At what strain along [001] under uniaxial stress does FeNi (P4/mmm) attain a volume per atom of 11.36 Å³, to within 0.01 Å³? Calculations with PBE in the unnamed code are used to answer this. Calculations are available only at the following settings: -1.5, -0.75, 0, +0.75 and +1.5 %.

The search begins at 0 %, where the result is 11.33 Å³.

So far the value is too low. It is known that stretching a crystal usually gives it more volume. The search therefore moves to +1.5 %, and the result is 11.39 Å³.

According to a linear estimate based on the last two runs, the target should be met at about +0.75 %. At +0.75 %, the nearest setting that can be used, the result is 11.36 Å³.

With this result inside the tolerance, the search is complete after three runs.